Matching a wanted maximum zone-centre phonon frequency without LO shift within crystals of the CsCl type

The question here is which of 11 crystals of the CsCl type has a maximum zone-centre phonon frequency without LO shift of 182.22 cm⁻¹, within 5.00 cm⁻¹. We calculate the maximum zone-centre phonon frequency without LO shift for one candidate at a time, using AM05 in SIESTA 5.4.2. We start from the known mean atomic mass of each candidate, listed here.

| candidate | mean atomic mass (u) |
|---|---|
| YMg | 57 |
| PtRu | 148 |
| CoMo | 77 |
| WMo | 140 |
| AlCo | 43 |
| CoSi | 44 |
| MgAg | 66 |
| FePd | 81 |
| YCu | 76 |
| TaMo | 138 |
| GaCo | 64 |

In crystals of the CsCl type, as earlier results show, the maximum zone-centre phonon frequency without LO shift mostly decreases as the mean atomic mass becomes higher. This served as our guide in the search. The first candidate is GaCo, and its maximum zone-centre phonon frequency without LO shift comes out as 254.72 cm⁻¹. The result is above the target. We therefore pick FePd, whose mean atomic mass is higher at 81 u, and obtain 185.53 cm⁻¹. This crystal is the one the search was after. Finding it took two runs in total.